A target effective hole mass among crystals of three elements

The question is which of 11 crystals of three elements has an effective hole mass of 0.23 mₑ, to within 0.03 mₑ. Candidates are calculated one after the other with LDA in Elk. All calculations start from structures that had been relaxed with PBE. The starting point is the band gap of each candidate, taken from earlier calculations. The table lists them.

```
candidate,structure,band gap (eV)
Na3I2Cl,P-3m1,2.962
Li4BrCl3,Cmmm,5.101
ZrPtSn,half-Heusler,0.962
TiPtSn,half-Heusler,0.753
CsMgF3,cubic perovskite,6.381
TaFeSb,half-Heusler,0.810
Al3As2P,P3m1,1.322
GaB3P4,P-43m,0.355
ScInN2,R-3m,1.765
ZrPtGe,half-Heusler,1.189
ScPtSb,half-Heusler,0.490
```

Earlier results for crystals of three elements show that a larger band gap mostly goes with a larger effective hole mass. This trend guides the choice of candidates.

1. Li4BrCl3 is calculated first. The result is 0.87 mₑ.
2. Since the result is too high, a candidate with a smaller band gap is chosen. ScInN2 has a band gap of 1.765 eV and gives 0.42 mₑ.
3. Fitting a straight line through the last two results points to a band gap of about 0.356 eV. GaB3P4 is the closest candidate left, at 0.355 eV, and gives 0.24 mₑ.

With this result the sought crystal is found. The search is complete.